There are 13 crystals that contain iodine to choose from, and the aim is a band gap of 3.47 eV, within 0.20 eV. Each candidate's band gap is computed separately at the PW91 level in SIESTA 5.4.2.

The table below lists the mean nearest-neighbour distance of each candidate, taken from calculations carried out previously.

```
candidate,mean nearest-neighbour distance (Å)
KBaI3 (P4/mbm),3.4972
KCaI3 (P4/mbm),3.2500
Hg2AsI (R3m),2.6772
Mn2PI (P-6m2),2.6495
LiIO3 (P6_3),1.9518
Cs2HgPdI6 (I4/mmm),3.0417
NaI (CsCl type),3.4864
Na3LiI4 (P-43m),2.9461
Na5I2Cl3 (C2/m),2.9152
Co2PI (P-6m2),2.4324
MgHf2IN3 (P4/mmm),2.3089
Cs2HgPdICl5 (I4mm),2.7113
Ta2I (C2/m),2.7572
```

Among crystals that contain iodine, a larger mean nearest-neighbour distance has generally gone together with a larger band gap in earlier results. The search makes use of this.

1. For Ta2I, the first crystal calculated, the band gap is 0.00 eV.
2. To raise the result, a candidate with a larger mean nearest-neighbour distance is needed, and KBaI3 (3.4972 Å) is calculated next, giving 3.48 eV.

The result agrees with the target of 3.47 eV to within the tolerance, so this crystal is the one required.